## Picking one of the crystals of space group I-4m2 by its mean nearest-neighbour distance

The task was to find a crystal with a mean nearest-neighbour distance of 2.38 Å, within 0.03 Å, among 9 crystals of space group I-4m2. Calculations used r2SCAN in VASP, one crystal after another.

For each candidate, the mean atomic mass was known in advance. The table gives it.

```
candidate   mean atomic mass (u)
In2AgAsTe2                111.27
ScNbO4                     33.64
Al2GaAs3                   58.08
Al2GaSb3                   81.49
Al2GaN3                    27.62
LuCoCuP2                   71.88
GeBi2Te4                  143.00
Al2GaP3                    36.10
YSc2AlN4                   32.73
```

The choice followed earlier results for crystals of space group I-4m2. In these, the mean nearest-neighbour distance was mostly larger where the mean atomic mass was higher.

In2AgAsTe2 was calculated first. The mean nearest-neighbour distance was 2.72 Å.

Above the target. A crystal with a lower mean atomic mass was needed. We took LuCoCuP2 (71.88 u), which gave 2.40 Å.

That was within the tolerance, so this crystal was the one sought. No more crystals were tried.